## A screen of films with (10-10) faces for a desired surface energy

Calculations with PET-OMat-S in UPET 0.3.1 are used to search 16 films with (10-10) faces for one whose surface energy comes to 1.3 J/m², allowing a deviation of 0.1 J/m², with one candidate calculated at a time. As a starting point, the table below collects the mean nearest-neighbour distance of each candidate, as obtained in earlier calculations.

```json
[
  {"candidate": "HfTiN2(10-10)", "crystal structure": "P-3m1", "film": "5.3 Å", "mean nearest-neighbour distance (Å)": 2.115},
  {"candidate": "InNi3(10-10)", "crystal structure": "P6_3/mmc", "film": "4.6 Å", "mean nearest-neighbour distance (Å)": 2.425},
  {"candidate": "ThInNi(10-10)", "crystal structure": "P-62m", "film": "12.5 Å", "mean nearest-neighbour distance (Å)": 2.798},
  {"candidate": "AlGa(10-10)", "crystal structure": "R-3m", "film": "8.3 Å", "mean nearest-neighbour distance (Å)": 2.733},
  {"candidate": "TiNbAlC(10-10)", "crystal structure": "P-3m1", "film": "13.3 Å", "mean nearest-neighbour distance (Å)": 2.297},
  {"candidate": "NbS(10-10)", "crystal structure": "NiAs type", "film": "16.9 Å", "mean nearest-neighbour distance (Å)": 2.495},
  {"candidate": "SnPb2Te2Se(10-10)", "crystal structure": "P-3m1", "film": "15.7 Å", "mean nearest-neighbour distance (Å)": 3.014},
  {"candidate": "ScHfSi(10-10)", "crystal structure": "P6_3/mmc", "film": "12.1 Å", "mean nearest-neighbour distance (Å)": 2.779},
  {"candidate": "NiCuSb2(10-10)", "crystal structure": "P-3m1", "film": "3.5 Å", "mean nearest-neighbour distance (Å)": 2.555},
  {"candidate": "Ta2NbC3(10-10)", "crystal structure": "P-3m1", "film": "8.2 Å", "mean nearest-neighbour distance (Å)": 2.098},
  {"candidate": "FePd(10-10)", "crystal structure": "NiAs type", "film": "4.6 Å", "mean nearest-neighbour distance (Å)": 2.535},
  {"candidate": "CdS(10-10)", "crystal structure": "wurtzite", "film": "14.6 Å", "mean nearest-neighbour distance (Å)": 2.525},
  {"candidate": "CoAg(10-10)", "crystal structure": "R-3m", "film": "4.7 Å", "mean nearest-neighbour distance (Å)": 2.451},
  {"candidate": "Mg5In(10-10)", "crystal structure": "P-62m", "film": "9.6 Å", "mean nearest-neighbour distance (Å)": 3.091},
  {"candidate": "Al5Mo(10-10)", "crystal structure": "P6_322", "film": "12.7 Å", "mean nearest-neighbour distance (Å)": 2.712},
  {"candidate": "Au(10-10)", "crystal structure": "hcp", "film": "5.0 Å", "mean nearest-neighbour distance (Å)": 2.844}
]
```

Among films with (10-10) faces, a larger mean nearest-neighbour distance has mostly gone together with a lower surface energy in earlier results, which provides a guide for the search.

The search opens with ScHfSi(10-10), for which the surface energy comes to 1.5 J/m². The result is too high, so a candidate with a larger mean nearest-neighbour distance is needed, and Au(10-10), at 2.844 Å, gives 0.6 J/m². Drawing a straight line through the two most recent results places the target near a mean nearest-neighbour distance of 2.793 Å, so ThInNi(10-10), the closest of those left at 2.798 Å, is calculated next and yields 1.2 J/m². This crystal is therefore the one that was sought, and the search ends here.